Finding the thickness of a film with (110) faces that gives MgO (rock salt) its target minimum direct gap

The question for MgO (rock salt) is at which thickness of a film with (110) faces its minimum direct gap reaches 1.97 eV, within 0.01 eV. We answer it with PBE calculations in the unnamed code. The settings available for runs are 6, 10.4, 14.9 and 19.3 Å, and only those.

The first run, at 19.3 Å, gives 2.14 eV. Too high at the very first setting, which was already at the edge of the range. So the search can only continue on one side, and 14.9 Å is the next stop. It returns 2.12 eV. That moved toward the target but fell short, so we push on to 10.4 Å and get 2.05 eV. The last step went the right way but not far enough, so we go further, to 6 Å. It gives 1.97 eV. That result is within the tolerance, which wraps up the search after four runs.